**Selecting among crystals that contain indium by transverse speed of sound**

Here the aim is to find, among 10 crystals that contain indium, one with a transverse speed of sound of 2.63 km/s, within 0.06 km/s. The calculations use SevenNet-l3i5 in SevenNet 0.13.0 and cover one candidate at a time. The following table gives the mean atomic mass of every candidate. This property is known in advance.

| candidate | structure | mean atomic mass (u) |
|---|---|---|
| AlGa3In2Sb3As3 | P1 | 88 |
| ScAlIn2O6 | R3 | 40 |
| In4P3N | P-43m | 71 |
| Ga4InAs5 | Imm2 | 77 |
| ScInSi2O7 | C2 | 30 |
| ScInO3 | R3c | 42 |
| AlGaIn2O4 | P-3m1 | 49 |
| AlInCu2O4 | P2/m | 42 |
| InN | zinc blende | 64 |
| InAgO | P4/mmm | 80 |

Among crystals that contain indium, the mean atomic mass and the transverse speed of sound mostly move in opposite directions. So a higher mean atomic mass points to a lower transverse speed of sound. This guides the next choice.

AlGa3In2Sb3As3 is the first candidate. Its transverse speed of sound is 2.02 km/s. This lies below the target. A crystal with a lower mean atomic mass is tried next: In4P3N, at 71 u. The result is 2.31 km/s. By a linear estimate, the target needs a mean atomic mass of about 52 u. Among the remaining crystals, AlGaIn2O4 is closest (49 u). It gives 3.06 km/s. A linear estimate from the last two results places the target near a mean atomic mass of 62 u. The closest remaining candidate is InN (64 u). It gives 2.65 km/s. That matches the target. No further crystal needs to be checked.